For Ba3P4 (Fdd2), the thickness of a film with (010) faces is varied until the ionisation energy comes within 0.01 eV of 2.87 eV. All runs use r2SCAN in the unnamed plane-wave code. Only 4.6, 9.2, 13.8 and 18.3 Å can be used as settings.

First run: 2.75 eV at 4.6 Å. The first run sat at the edge of the available settings. It came out too low. Settings on only one side are left to try. The run with 9.2 Å gives 2.78 eV. The last change moved the value the right way. Going further, to 13.8 Å, gives 2.85 eV. Not far enough yet. The next setting is 18.3 Å, further in the same direction. It gives 2.87 eV. 18.3 Å gives 2.87 eV, which matches 2.87 eV within the tolerance. The search used four runs.